# Which of the crystals of space group Cm that contain oxygen has the wanted Debye temperature

Which of these 10 crystals of space group Cm that contain oxygen comes to a Debye temperature of 348.8 K, within 7.0 K? Each is calculated in turn with MACE-MPA-0 using MACE. Previous calculations supply the following values of volume per atom:

```
candidate   volume per atom (Å³)
La4Te3SO4                 22.514
Mg3Zn2CuO6                12.259
Y2ZrSiO7                  15.074
CdCu5O6                   12.286
MgZn5O6                   12.368
NaZrTiBiO6                16.976
Y2HfSiO7                  14.916
In2SiGeO7                 12.950
Li3Al2GaO6                10.708
Y2TiSiO7                  14.325
```

Previous work on crystals of space group Cm that contain oxygen shows that their volumes per atom and Debye temperatures mostly move in opposite directions, which guides the selection.

1. For Li3Al2GaO6, calculated first, the result is 564.9 K.
2. The result is above the target. We turn to Y2ZrSiO7, whose volume per atom is larger at 15.074 Å³, and obtain 409.6 K.
3. Based on a straight line through the last two values, the target lies at a volume per atom of approximately 16.783 Å³. The closest candidate not yet calculated is NaZrTiBiO6, at 16.976 Å³, and its result is 299.6 K.

No crystal meeting the condition was found in three runs. Taken together with the guiding rule, the results narrow the wanted volume per atom to the interval between 15.074 Å³ and 16.976 Å³. The untried candidates all lie outside it, so the search ends. The closest value obtained was 299.6 K, for NaZrTiBiO6.